Target: a density of 2.779 g/cm³ for CaCO3 (R-3c), to within 0.010 g/cm³. Variable: pressure. Calculations: SevenNet-0+D3(BJ), SevenNet 0.13.0. Calculations are available only at 0, 2.5, 5 and 7.5 GPa.

An initial calculation at 0 GPa gives 2.687 g/cm³. The result is too low. The next setting, 5 GPa, was taken on the side indicated by the fact that pressure raises the density. It gave 2.857 g/cm³. A straight line through the last two runs reaches the target at about 2.7 GPa. The nearest available setting is 2.5 GPa, which gives 2.775 g/cm³. This is within the tolerance of the target, and the search ends.

The following table lists all runs, ordered by time of execution.

```
pressure (GPa)  density (g/cm³)
0                         2.687
5                         2.857
2.5                       2.775
```